The task is to find the pressure at which RuO2 (rutile) has a density of 7.45 g/cm³. A result within 0.01 g/cm³ counts. We use LDA in Quantum ESPRESSO. The available settings are 0, 3, 6 and 9 GPa. No values in between can be computed here.

We start at 0 GPa. The result is 7.31 g/cm³. We are too low at the moment. Recall that pressure raises the density. This points us to 3 GPa, which gives 7.39 g/cm³.

A linear estimate gives about 5.3 GPa. We pick 6 GPa, the closest available setting. The run gives 7.45 g/cm³. This is within the tolerance, and the search ends. In total we made three runs.

The runs above are summarised below. Read the table from top to bottom to follow the order of work.

| pressure (GPa) | density (g/cm³) |
|---|---|
| 0 | 7.31 |
| 3 | 7.39 |
| 6 | 7.45 |